Finding the strain along [001] under uniaxial stress that gives BP (zinc blende) a chosen Young's modulus

At which strain along [001] under uniaxial stress does the Young's modulus of BP (zinc blende) reach 362.8 GPa within 0.6 GPa? Determined by calculations with PBEsol in Quantum ESPRESSO 7.5. Runs are possible only at 0, +0.8, +1.6 and +2.4 %.

Starting at +2.4 %, the result is 358.9 GPa. The first run used the extreme setting, and its value was too low, so only settings on one side remain. Next is +0.8 %, giving 367.0 GPa.

A straight line through the last two results points to about +1.63 %. The nearest setting, +1.6 %, gives 363.1 GPa. That matches 362.8 GPa within tolerance, and the search stops here, after three runs.